We want to find the strain along [001] under uniaxial stress at which Si2GeN4 (Pm) has an effective hole mass of 2.02 mₑ, give or take 0.01 mₑ. To get there we run GFN1-xTB calculations in tblite. Keep in mind that runs are possible only at -3, -2, -1 and 0 %, and at no other setting.

The first run is at 0 %, and it gives 1.97 mₑ. Since the first run sat at one end of the range and its value was already too low, there is only one direction left to go. So we move to -1 %, which gives 1.99 mₑ. We moved in the right direction but fell short. The next run is further on, at -3 %, and gives 2.06 mₑ. A straight line through the two most recent points crosses the target at about -1.9 %. Running at the nearest setting, -2 %, gives 2.02 mₑ. This is close enough to 2.02 mₑ, and we can stop after four runs.